For TiAlRu (Amm2), the question is at which strain along [001] under uniaxial stress the density reaches 6.309 g/cm³, within 0.007 g/cm³. Calculations with rev-vdW-DF2 in CP2K 2026.2 answer it one run at a time. The calculations can only be carried out at a fixed set of settings, namely -3, -1.5, 0, +1.5 and +3 %.

The search opens at -1.5 %, with a result of 6.343 g/cm³. With the current result too high, physics offers a clear hint: stretching a crystal usually lowers its density. Following that hint, the search moves to 0 %, which gives 6.309 g/cm³. The target of 6.309 g/cm³ has now been reached closely enough, and the search finishes after two runs.